Finding the strain along [010] under uniaxial stress that gives Al2InP3 (Pmm2) a chosen band gap

Calculations with PBE in VASP are used to find the strain along [010] under uniaxial stress at which Al2InP3 (Pmm2) has a band gap of 1.397 eV, to within 0.007 eV. The choice is limited to 0, +1, +2 and +3 %, because runs were possible only at these settings.

Starting at +1 % gives a value of 1.524 eV. The value is too high. Since a single run does not show the direction, a second run follows at +2 %, giving 1.468 eV. A linear estimate based on the last two runs points to about +3.3 %. We therefore run at +3 %, the closest available setting, and obtain 1.401 eV. This meets the target within the tolerance, which ended the search.